This entry determines, by PBE+D3(BJ) calculations in SIESTA, the biaxial strain in the (001) plane at which Ga3Sb2As (Imm2) attains a mean nearest-neighbour distance of 2.552 Å within 0.001 Å. Only the settings 0, +0.8, +1.6 and +2.4 % are open to calculation.

At 0 % the result is 2.545 Å.
Because stretching a crystal usually moves its atoms apart, a value that is too low tells me which side to search. I choose +0.8 % and obtain 2.552 Å.
This run settles the question. The setting +0.8 % gives 2.552 Å.